At which strain along [111] under uniaxial stress does the density of CdAg (CsCl type) come to 9.662 g/cm³ within 0.010 g/cm³? This was determined from a series of r2SCAN calculations performed with VASP. Runs are available at -2.4, -1.2, 0, +1.2 and +2.4 % and at no other settings.

We began at 0 %, which yields 9.750 g/cm³. Given that stretching a crystal usually lowers its density, and that the value found so far is too high, the search continues at +1.2 %. The result there is 9.707 g/cm³.

A linear estimate based on the last two points places the target near +2.5 %. We therefore ran at +2.4 %, the closest setting available, and obtained 9.665 g/cm³. This meets the target within the tolerance, and the search is therefore complete.